## Pressure and the density of Si2Sn3Pb3 (Pmm2)

In this example, runs with PBEsol in Quantum ESPRESSO are made at different settings of pressure until the density of Si2Sn3Pb3 (Pmm2) lies within 0.010 g/cm³ of 6.621 g/cm³. For this question, the available settings are 0, 0.5, 1 and 2 GPa only.

Starting at 0 GPa, the calculation gives 6.542 g/cm³.
So far the value is too low. It is known that pressure raises the density. The search therefore moves to 1 GPa, with the result 6.690 g/cm³.
From a linear estimate based on the last two runs, the target should be reached at roughly 0.53 GPa. The nearest available setting is 0.5 GPa, so the next run is made there. It gives 6.617 g/cm³.
The result lies within the tolerance of the target value, and the search stops after three runs.